A series of LDA calculations with VASP was used to identify the biaxial strain in the (0001) plane at which the in-plane stress of MgTiBi2O6 (R3) comes to -2.361 GPa, within 0.500 GPa. Calculations are available only at the following settings: -1.6, -0.8, +0.8 and +1.6 %.

At -1.6 %, the calculation gives -5.469 GPa. Because more stretching needs more tensile stress, a value that is too low indicates on which side the target lies. The next run was therefore made at +0.8 % and yielded 2.562 GPa. The straight line through the last two points meets the target at roughly -0.67 %. We therefore ran -0.8 %, the nearest available setting, and obtained -2.682 GPa. The result is within the tolerance, so no further runs were required.